For In3Cu5O4 (Cm), we seek the pressure at which the mean nearest-neighbour distance equals 1.898 Å within 0.001 Å, using PBEsol calculations in VASP 6.6.1. For reference, the available settings are 0, 1.5, 3, 4.5 and 6 GPa, and no others.

A first run is made at 1.5 GPa. The result is 1.910 Å. The value so far is too high. Since pressure usually brings the atoms closer together, the next run moves to 3 GPa, which gives 1.904 Å. A straight line through the last two runs reaches the target at about 4.5 GPa. The nearest available setting is 4.5 GPa, which gives 1.898 Å. That is close enough to the target of 1.898 Å, and the search stops here.